Dependence of the band gap of Ge2SnN4 (Imma) on biaxial strain in the (001) plane

The biaxial strain in the (001) plane is sought at which Ge2SnN4 (Imma) has a band gap of 0.596 eV, with a tolerance of 0.030 eV. Calculations with PBEsol in the unnamed plane-wave code decide the question. Only the settings -2, -1, 0, +1 and +2 % can be computed.

At 0 % the calculation yields 0.725 eV.

The value is above the target. To find which way the setting must move, a second run is made at −1 %, which gives 0.888 eV.

The linear estimate based on the last two runs is +0.8 %. At +1 %, the nearest setting available, the result is 0.576 eV.

With this result the target of 0.596 eV is reached within the tolerance, and the search stops.